# Candidates among crystals that contain vanadium for a required formation energy

Which of 12 crystals that contain vanadium has a formation energy of -1.208 eV/atom, within 0.080 eV/atom? The formation energy is calculated with LDA in VASP, one candidate at a time.

The table below lists the candidates together with their mean nearest-neighbour distance, as obtained in earlier calculations.

| candidate | structure | mean nearest-neighbour distance (Å) |
|---|---|---|
| Ta2VSbO10 | Pm | 1.8854 |
| Ta3VCN3 | P3m1 | 2.1586 |
| ZrVSiGe | Pmm2 | 2.5403 |
| VWTe2SeS | P3m1 | 2.5081 |
| BaVZnO4 | I4mm | 2.0027 |
| V2N | I4_1/amd | 1.9190 |
| TaVCN | P3m1 | 2.1183 |
| VInPb2O6 | Amm2 | 1.9488 |
| VMo3N2 | C2/m | 2.0240 |
| V4BeCdO8 | F-43m | 1.8688 |
| VRe | CsCl type | 2.5899 |
| TiVSi2 | Cmmm | 2.4868 |

The choice is guided by earlier results for crystals that contain vanadium, in which the formation energy is mostly higher where the mean nearest-neighbour distance is larger.

The search is begun with ZrVSiGe, for which -0.455 eV/atom is obtained. The value exceeds the target. Next, Ta3VCN3 is chosen for its smaller mean nearest-neighbour distance (2.1586 Å), and -1.220 eV/atom is obtained. This crystal is accordingly taken as the one that was looked for, and no further crystals are examined.